### A search of sheets that contain chlorine for a specified ionisation energy

Among 9 sheets that contain chlorine, one is sought whose ionisation energy equals 7.62 eV within 0.05 eV. The candidates are calculated one after the other with r2SCAN in VASP. The structures entering these calculations were taken from an earlier relaxation with PBE.

The values of band gap from earlier calculations are collected in the following table.

```
candidate	band gap (eV)
MnCl3	0.402
LiAlCl4	5.371
Mg2Br3Cl	5.707
HgSnCl4	2.125
MgCdCl4	4.853
MgZnCl4	5.211
Zn2CdHgCl8	3.123
LiScCl4	3.582
CaCdCl4	4.706
```

The choice is guided by earlier results for sheets that contain chlorine: where the band gap is larger, the ionisation energy is mostly higher as well.

The search begins with MgCdCl4. Its ionisation energy is calculated to be 8.35 eV.

The result lies above the target. The next choice is therefore Zn2CdHgCl8, whose band gap of 3.123 eV is smaller. Its result is 7.93 eV.

The last two results suggest, by a linear estimate, a band gap of about 1.846 eV. HgSnCl4 is closest among those left, at 2.125 eV. It yields 7.09 eV.

Since the required band gap should lie between 2.125 eV and 3.123 eV, as the results and the guiding rule indicate, and since no untried candidate has a band gap in that interval, the search closes without a result. The closest value found was Zn2CdHgCl8's, 7.93 eV.